# Looking among crystals that contain yttrium for a given density

Aim: find which of 14 crystals that contain yttrium reaches a density of 3.9 g/cm³, give or take 0.2 g/cm³. Method SCAN, program VASP, one crystal at a time.

Known mean atomic mass of each candidate:

| candidate | mean atomic mass (u) |
|---|---|
| YPd2Si2 (I4/mmm) | 71.6 |
| YCo2Ge2 (I4/mmm) | 70.4 |
| YB6 (Pm-3m) | 22.0 |
| YAlN2 (P4/mmm) | 36.0 |
| YAs (rock salt) | 81.9 |
| YAlO3 (R32) | 32.8 |
| KYSn2O6 (Amm2) | 46.1 |
| YAg (CsCl type) | 98.4 |
| KYSn2O6 (Fm-3m) | 46.1 |
| YTe (WC type) | 108.3 |
| LiY3TeSeS3 (P-6) | 64.0 |
| YAl3O6 (R3) | 26.6 |
| SrYPb6 (Fm-3m) | 177.5 |
| LuYAl2O6 (P-3m1) | 41.4 |

In earlier results for crystals that contain yttrium, mean atomic masses and densities mostly rise together, a higher mean atomic mass with a higher density. That guides which candidate I try. Run 1 is SrYPb6, giving 10.0 g/cm³. The result is too high. Next is YAlO3, with a mean atomic mass of 32.8 u, which is lower. It gives 4.8 g/cm³. Too high, so next a crystal with a lower mean atomic mass: YB6, at 22.0 u. It gives 3.8 g/cm³. This is the crystal I was looking for, and the search ends after three runs.